Question: at which shear strain between [0001] and [11-20] does the mean nearest-neighbour distance of NbMoN2 (P-6m2) reach 2.163 Å, within 0.002 Å? Answered by calculations with PET-MAD-S 1.6 in UPET. Only the following settings are open for runs: 0, +1.12, +2.25 and +3.38 %.

At 0 % the first run gives 2.185 Å. The starting setting was the end of the available range, and its value was too high. The search can move in one direction only. Next: +2.25 %, giving 2.163 Å. That meets the target 2.163 Å within tolerance. Search stopped after two runs.